## MgZnCd2O4 (P3m1): steering its in-plane stress with the biaxial strain in the (10-10) plane

The task is to find the biaxial strain in the (10-10) plane at which MgZnCd2O4 (P3m1) has an in-plane stress of 2.31 GPa, within 0.30 GPa. Calculations with PBE, run in SIESTA 5.4.2, provide the answer. The available runs cover -2.4, -1.2, +1.2 and +2.4 % and nothing in between.

The first run, at −2.4 %, gives −3.01 GPa. So far the result is too low, and more stretching needs more tensile stress. That points the search toward −1.2 %, where the value becomes −1.54 GPa. The last two results, joined by a straight line, suggest about +1.9 %. At +2.4 %, the nearest setting on offer, the value is 3.27 GPa. A straight line through the last two runs reaches the target at about +1.7 %. The nearest available setting is +1.2 %, which gives 1.63 GPa. The result for +1.2 % and the result for +2.4 % lie on either side of 2.31 GPa, and these two settings are neighbours, so nothing in between is available. Neither value is within the tolerance. The closest is 1.63 GPa, obtained with +1.2 %, and a straight line between the two results reaches the target at about +1.7 %.

Here are all the runs from this search, in the order they were carried out.

```
strain (%)  in-plane stress (GPa)
−2.4                        −3.01
−1.2                        −1.54
2.4                          3.27
1.2                          1.63
```